My aim was to find a crystal among 15 crystals of space group R3m that contain carbon with a minimum direct gap of 2.1 eV, allowing a deviation of 0.1 eV. Each candidate was calculated separately with PBE in VASP.

Since the mean atomic mass was already available for all candidates, I collected it in this table.

```
candidate  mean atomic mass (u)
VTlC2                     69.84
NbGaC2                    46.66
VInC2                     47.45
SiC4                      15.23
BaCO3                     39.47
SiC3                      16.03
TiZnSeC                   51.06
VAlC2                     25.49
Cs4PbTeC                 125.49
ZrSiC2                    35.83
VGaC2                     36.17
SiPbC2                    64.83
HfC                       95.25
GeC4                      24.13
Si3SnC4                   31.38
```

For crystals of space group R3m that contain carbon, earlier results suggest that the minimum direct gap is mostly smaller when the mean atomic mass is higher. I used this rule to pick candidates.

For HfC, the first candidate, I got a minimum direct gap of 0.8 eV. This was too low, so I chose a crystal with a lower mean atomic mass next: SiPbC2, whose mean atomic mass is 64.83 u. It gave 0.7 eV. The result of SiPbC2 went against the trend I had assumed, which means the mean atomic mass does not explain everything. I continued with the remaining candidates. Because the result was too low, I looked for a lower mean atomic mass and chose GeC4 at 24.13 u. I got 2.1 eV. This crystal is the one I was looking for, so the search ended there.